# Searching crystals of space group C2/m that contain selenium for a chosen maximum zone-centre phonon frequency without LO shift

To find a crystal with a maximum zone-centre phonon frequency without LO shift of 306.8 cm⁻¹, within 10.0 cm⁻¹, among 11 crystals of space group C2/m that contain selenium, we calculate the maximum zone-centre phonon frequency without LO shift of the candidates one by one, with PBEsol in the unnamed code. Earlier calculations give the volume per atom of each candidate, as listed below.

\begin{tabular}{lr}
\hline
candidate & volume per atom (Å³) \\
\hline
CdSn5Se6 & 25.8 \\
Pb5SeS4 & 26.2 \\
Y2Si2Se7 & 27.3 \\
HfSe4C & 24.1 \\
Mg6Se5S & 19.8 \\
SnPb3Se4 & 27.8 \\
Ba5SeS4 & 32.4 \\
Sc2Se3 & 23.4 \\
GeSn5Se6 & 25.5 \\
GaInSe3 & 24.4 \\
BaSe3 & 28.1 \\
\hline
\end{tabular}

In earlier results for crystals of space group C2/m that contain selenium, the volume per atom and the maximum zone-centre phonon frequency without LO shift mostly move in opposite directions: a larger volume per atom tends to come with a lower maximum zone-centre phonon frequency without LO shift. This informs which candidate we take.

Our first choice is CdSn5Se6. The result is 143.2 cm⁻¹.

We are below the target, so we move to a smaller volume per atom and take Sc2Se3 (23.4 Å³). The result is 299.8 cm⁻¹.

This crystal satisfies the requirement, and we can stop after two runs.